**Target ionisation energy in films that contain cadmium**

The ionisation energy of 11 films that contain cadmium is calculated one by one with r2SCAN (unnamed code) until one reaches 5.677 eV within 0.090 eV. Earlier calculations give the following band gap for the candidates.

```
candidate        crystal structure                   film  band gap (eV)
CsCd4As3(11-20)               R-3m                  9.0 Å           0.60
CdHClO(11-20)               P6_3mc                  5.5 Å           3.49
CdSiN2(010)                 Pna2_1                 10.0 Å           1.79
HfCdO3(11-20)                  R3c                  5.5 Å           2.52
CdCN2(11-20)                  R-3m                  5.3 Å           2.52
CdSn4Se5(100)                 I4/m                  9.3 Å           0.72
BeCdSn2P4(100)                 I-4                 14.2 Å           0.18
ZnCd3O4(010)                  C2/m                  6.6 Å           0.17
Zn3CdS4(11-20)                   –  8 Å, S at the surface           2.77
SrCdSnH2(11-20)               P3m1                 14.2 Å           0.48
ZnCdO2(11-20)                 P3m1                 13.5 Å           0.86
```

Earlier results for films that contain cadmium show that a larger band gap mostly goes with a higher ionisation energy. This guides the choice of candidates here.

The first candidate, BeCdSn2P4(100), gives 4.870 eV.

To bring the result up, ZnCdO2(11-20) is calculated next, with a larger band gap of 0.86 eV. It gives 5.689 eV.

Accepted as the crystal looked for. Total: two runs.